**Dependence of the lattice parameter b of La2ScAl3O9 (Cmmm) on the pressure**

At what pressure does the lattice parameter b of La2ScAl3O9 (Cmmm) come to 15.7355 Å, within 0.0090 Å? To find out, calculations were run with MACE-MPA-0+D3(BJ) in MACE. Calculations are available only at the settings 0, 2, 4 and 8 GPa.

At 0 GPa, the first calculation yields 15.7788 Å. It is established that pressure usually shortens the lattice parameters. Since the value so far is too high, the search moved to 2 GPa, where the calculation gave 15.7309 Å. Since this value is within the tolerance of the target value, no further runs are needed.